Finding the biaxial strain in the (0001) plane at which MgSiAs2 (R-3m) reaches a target volume per atom

Target: a volume per atom of 19.215 Å³ for MgSiAs2 (R-3m), with a tolerance of 0.030 Å³. We vary the biaxial strain in the (0001) plane and calculate each case with MACE-MPA-0 in MACE 0.3.16. The available runs are at 0, +1, +2 and +3 % only.

The first run, at 0 %, gives 18.785 Å³.

The value so far is too low. Since stretching a crystal usually gives it more volume, the next setting to try is +1 %, and it gives 19.008 Å³.

A straight line through the last two runs reaches the target at about +1.9 %. The nearest available setting is +2 %, and it gives 19.232 Å³.

This is close enough to 19.215 Å³, within the tolerance. The search ends after three runs.